**Reaching a target mean nearest-neighbour distance in SrCu2O2 (I4_1/amd) by adjusting the biaxial strain in the (110) plane**

For SrCu2O2 (I4_1/amd), the aim is a mean nearest-neighbour distance of 1.962 Å, within 0.001 Å. The biaxial strain in the (110) plane is varied, and each setting is calculated with PBEsol in VASP 6.6.1. The accessible settings are limited to 0, +0.5, +1 and +1.5 %.

The first setting tried is +1.5 %. It gives 1.967 Å. The value so far is too high. It is known that stretching a crystal usually moves its atoms apart. The next run therefore uses +1 %, which gives 1.962 Å. The run at +1 % meets the target with a value of 1.962 Å. This required two runs in total.